Search over biaxial strain in the (001) plane for SnO2 (rutile): the minimum direct gap should come to 0.884 eV within 0.020 eV. Calculations: PBE, FLEUR MaX-R8.1. Before the calculations, each structure was relaxed using PBEsol. Calculations can be done at -1.5, 0, +1.5 and +3 % only.

At 0 % the calculation gives 1.003 eV.

The value is above the target, and the direction is not yet known. Second run at -1.5 % gives 1.140 eV.

On a straight line through the last two runs, the target falls at about +1.3 %. The run at +1.5 %, closest to that, gives 0.879 eV.

This is within the tolerance, so the search ends.